I searched for the pressure that gives MgAlInO4 (R3m) a minimum direct gap of 2.67 eV, accepting a deviation of 0.01 eV. All runs used PBEsol+D3(BJ) with Quantum ESPRESSO 7.5. Before these calculations, the structures were relaxed with a different method, PBE. Calculations can only be run at the following settings: 0, 1.5, 3 and 4.5 GPa.

At 0 GPa, the calculation gives 2.61 eV. An extreme setting was used first, and the value it produced is too low. The remaining options are all on one side, so the next run is at 3 GPa, with the result 2.72 eV. A straight line through the last two runs reaches the target at about 1.6 GPa. The nearest available setting is 1.5 GPa, which gave 2.67 eV. This meets the target within the tolerance. The search is complete after three runs.